I searched 11 crystals that contain tin for a minimum direct gap of 4.68 eV, with a tolerance of 0.08 eV, calculating one candidate at a time with PBE0@PBE in GPAW. The structures were relaxed beforehand with LDA, not with the method used for these values.

The table below gives the known mean atomic mass of each candidate.

| candidate | mean atomic mass (u) |
|---|---|
| CdSnO3 (R-3) | 55.82 |
| BaSn2PbO6 (P4/mmm) | 67.79 |
| SnO2 (I4_1/amd) | 50.24 |
| CaSnO3 (Amm2) | 41.36 |
| MgCdSn2O4 (P4mm) | 54.77 |
| Si2SnO6 (C2) | 30.10 |
| Li8SnO6 (P6_3cm) | 18.01 |
| CaSnO3 (cubic perovskite) | 41.36 |
| SiGe2SnO8 (C2/m) | 35.00 |
| HfSnO4 (Cmmm) | 60.20 |
| SnSiO4 (Cmmm) | 35.13 |

Earlier results for crystals that contain tin suggest that the minimum direct gap is mostly smaller when the mean atomic mass is higher. That guided my choice.

First I calculated SnSiO4 and got 5.15 eV. Since the value is too high, the next choice is CaSnO3 (Amm2), whose mean atomic mass is higher at 41.36 u. The result is 5.01 eV. The straight line through the last two points hits the target around a mean atomic mass of 56.04 u. CdSnO3 is closest among the rest, with 55.82 u, and gives 3.61 eV. To bring the value up, SnO2 is chosen for its lower mean atomic mass (50.24 u). Result: 4.70 eV. So this crystal is the answer, after four runs.